The aim is to identify which of 8 crystals of space group Amm2 has a mean nearest-neighbour distance of 1.542 Å, to within 0.020 Å. The mean nearest-neighbour distance is calculated with rev-vdW-DF2 in VASP, one candidate at a time.

The table below gives the mean atomic mass of the candidates, known before the search begins.

```
candidate  mean atomic mass (u)
HgPI2N                    99.87
ScB2N3                    18.10
HgSbI2N                  118.03
WMoSe4                    99.28
HgAsI2N                  108.66
Ba3PbO4                   85.40
PbZrO3                    69.28
W3Se4O5                   78.95
```

The choice of candidates draws on earlier results for crystals of space group Amm2, which indicate that a higher mean atomic mass mostly goes together with a larger mean nearest-neighbour distance.

As the first candidate, Ba3PbO4 is calculated, yielding a mean nearest-neighbour distance of 2.536 Å. This value is too high, so a crystal with a lower mean atomic mass is considered next: ScB2N3, whose mean atomic mass is 18.10 u. It gives 1.547 Å. As this value is within the tolerance of the target, the search is concluded, and this crystal is the one sought.